The task is to find, among 14 crystals of space group Amm2 that contain selenium, a crystal whose band gap is 0.60 eV within 0.06 eV. We use r2SCAN in GPAW 26.7.0 and calculate one candidate after the other.

Earlier calculations give the formation energy of each candidate, listed in the table below.

| candidate | formation energy (eV/atom) |
|---|---|
| ZnCd3Se4 | −0.76 |
| ZnCd3TeSe3 | −0.71 |
| Zr3HfSe8 | −1.27 |
| Cd4SeS3 | −0.80 |
| Mg2CdHgSeS3 | −1.06 |
| InAgSe2 | −0.45 |
| ZnCd3Se3S | −0.77 |
| NaLiTaNbSe6 | −0.85 |
| Cd2Pb2TeSeS2 | −0.55 |
| Mg3ZnTeSe2S | −1.17 |
| Cd2Hg2TeSeS2 | −0.47 |
| Mg2Cd2TeSeS2 | −1.07 |
| Cu4Hg2GeSnSe8 | −0.32 |
| Zn2CdHg5Se4S4 | −0.48 |

For crystals of space group Amm2 that contain selenium, a higher formation energy mostly goes with a smaller band gap, according to earlier results. This helps us decide which candidate to try.

1. Starting with NaLiTaNbSe6, we get a band gap of 1.04 eV.
2. That is too high, so the next candidate should have a higher formation energy: Cd2Pb2TeSeS2, with −0.55 eV/atom. It gives 1.02 eV.
3. Too high. Next is Cu4Hg2GeSnSe8, whose formation energy is higher, at −0.32 eV/atom. Its result is 0.00 eV.
4. A straight line through the last two results puts the target at a formation energy of about −0.46 eV/atom. Of the remaining candidates, Cd2Hg2TeSeS2 (−0.47 eV/atom) comes nearest, and it gives 0.00 eV.
5. That is too low, so the next candidate should have a lower formation energy: Zn2CdHg5Se4S4, with −0.48 eV/atom. It gives 0.25 eV.

The search ends here without a hit. The rule that guided it, combined with what we computed, points to a formation energy somewhere from −0.55 eV/atom to −0.48 eV/atom. There is no untried candidate in that interval, so we stop. For the record, the closest result was the one for Zn2CdHg5Se4S4, at 0.25 eV.